CoNiRuSi6 (P3m1): solving for the strain along [1-100] under uniaxial stress that yields a given mean nearest-neighbour distance

This search looks for the strain along [1-100] under uniaxial stress that brings the mean nearest-neighbour distance of CoNiRuSi6 (P3m1) to 2.3161 Å within 0.0002 Å, using the unnamed plane-wave code with PBEsol. Calculations are possible at -2, -1, 0, +1 and +2 %, and at no other settings.

Our first setting is 0 %, which gives 2.3147 Å. Running +1 % next gives 2.3156 Å. This setting was chosen because the value was too low and stretching a crystal usually moves its atoms apart.

From the last two runs, a linear estimate lands at about +1.6 %. The closest setting we have is +2 %. There the value is 2.3161 Å. This meets the target within the tolerance. The search took three runs in total.